Among 9 films with (10-10) faces, we search for one with an ionisation energy of 5.83 eV within 0.04 eV, calculating each candidate separately with PBE+D3(BJ) in VASP 6.6.1. Structural relaxation was not part of these runs: it had been done before with PBE. For each candidate, the band gap from earlier calculations is listed here.

```
candidate       crystal structure              film  band gap (eV)
ZnO(10-10)               wurtzite             5.7 Å            1.3
AlN(10-10)               P6_3/mmc            14.3 Å            1.8
SiC(10-10)               wurtzite  21.4 Å, H-capped            2.5
CdS(10-10)               wurtzite            14.6 Å            1.4
GaN(10-10)               wurtzite            11.2 Å            1.5
GaP(10-10)               wurtzite             6.7 Å            1.6
AlAs(10-10)              wurtzite            14.0 Å            1.5
MgZnO2(10-10)                R-3m             3.5 Å            1.4
Si5SnC6(10-10)               P31m            14.3 Å            1.7
```

Since earlier results for films with (10-10) faces show that a larger band gap mostly comes with a lower ionisation energy, the band gap serves as a guide.

Starting with GaP(10-10), the calculation gives an ionisation energy of 5.33 eV.

As the value falls short of the target, the next candidate should have a smaller band gap. This is ZnO(10-10), at 1.3 eV, which gives 5.84 eV.

With this crystal the search ends after two runs.